Finding the share of Ni replaced by Pd that gives Ni (fcc) a chosen mean nearest-neighbour distance

For Ni (fcc), a mean nearest-neighbour distance of 2.576 Å is targeted, with a tolerance of 0.020 Å. The share of Ni replaced by Pd is varied, and each setting is calculated with PBE in SIESTA. The search is restricted to 0, 25, 50, 75 and 100 %, since runs are possible at these settings alone.

The search begins at 0 %, which gives 2.484 Å.

The first run was made at an extreme setting. Its result was too low. This left only the settings on one side as candidates. The next choice was 50 %, which gave 2.630 Å.

Following a straight line through the two latest results, the target should lie near 32 %. The run is made at 25 % and yields 2.570 Å.

The result meets the target of 2.576 Å within the tolerance. No further run is needed, and the search ends after three runs.